Finding the strain along [0001] under uniaxial stress that gives MgTe (wurtzite) a wanted band gap

The task is to find the strain along [0001] under uniaxial stress at which the band gap of MgTe (wurtzite) reaches 2.336 eV, within 0.006 eV. We answer it with PBE calculations in Quantum ESPRESSO 7.5. Here the available settings are 0, +0.8, +1.6 and +2.4 %, and results exist for no others.

The search opens with a run at 0 %, which gives 2.371 eV. We started at one end of the available settings, and the value there is too high. Only the settings on the opposite side can help, so the next run uses +0.8 % and yields 2.336 eV. With this result inside the tolerance, the search is finished.